Identifying, among films with (11-20) faces that contain nitrogen, a crystal with a specified electron affinity

To find a crystal with an electron affinity of 1.67 eV, within 0.10 eV, among 11 films with (11-20) faces that contain nitrogen, the candidates are calculated successively with r2SCAN in VASP. The structures used here are those obtained from a previous relaxation with PBEsol. Earlier calculations provide the band gap for every candidate, as given in the following table.

```
candidate            crystal structure                    film  band gap (eV)
YAlN2(11-20)                      P3m1                   6.9 Å            2.0
YScIn2N4(11-20)                      –   7 Å, Y at the surface            1.5
InN(11-20)                    wurtzite                   7.1 Å            0.8
Sc2Al5Ga3N10(11-20)                  –  8 Å, Sc at the surface            2.7
GaInN2(11-20)                        –  7 Å, Ga at the surface            1.2
AlGaPN(11-20)                     P3m1                   3.5 Å            2.8
AlBN2(11-20)                      P3m1                   8.6 Å            3.1
Li4NCl(11-20)                     R-3m                   5.4 Å            1.7
TiAlN2(11-20)                     P3m1                   6.3 Å            0.7
ScGaInN3(11-20)                   P3m1                   9.5 Å            0.2
YScAlN3(11-20)                    P3m1                   8.0 Å            1.1
```

In earlier results for films with (11-20) faces that contain nitrogen, the band gap and the electron affinity mostly move in opposite directions, those with a larger band gap having a smaller electron affinity. This serves as a guide to the choice.

YScAlN3(11-20) is calculated first and gives 2.17 eV.

To lower the result, the search moves to a larger band gap, selecting YScIn2N4(11-20) (1.5 eV). The value obtained is 2.77 eV.

Against the expected tendency, YScIn2N4(11-20) lies further from the target than before. The band gap evidently does not determine the outcome on its own, and the search proceeds. Since the value exceeds the target, the next candidate should have a larger band gap. The choice falls on YAlN2(11-20) (2.0 eV), which gives 1.64 eV.

This crystal is therefore the one sought, and the search ends.